For InP (zinc blende), the question is which strain along [001] under uniaxial stress yields a minimum direct gap of 0.62 eV, within 0.01 eV. The answer is sought through PBEsol calculations performed with SIESTA. Results can be obtained at 0, +0.8, +1.6 and +2.4 %. Intermediate or additional settings are not available.

The search begins at +1.6 %, which gives 0.56 eV.
The value falls short of the target, and one run alone does not indicate the direction of change. A second run at 0 % yields 0.62 eV.
The value is sufficiently close to the target of 0.62 eV, and the search is complete after two runs.